Tuning the mean nearest-neighbour distance of PdTe2 (CdI2 type) by adjusting the thickness of a film with (10-10) faces

At what thickness of a film with (10-10) faces does the mean nearest-neighbour distance of PdTe2 (CdI2 type) reach 2.709 Å, to within 0.002 Å? Calculations with CHGNet 0.3.0 in the chgnet package answer the question. The calculations can only be run at a fixed set of settings, however: 7.1, 10.6, 14.1 and 17.6 Å.

At 14.1 Å, the starting point, the result is 2.702 Å. The result lies below the target. To learn which way to move, we need a second point, so the next run is at 7.1 Å. It comes out at 2.677 Å.

The step took us in the wrong direction. Going the other way, to 17.6 Å, yields 2.708 Å. That lies within the tolerance, and no further runs are needed.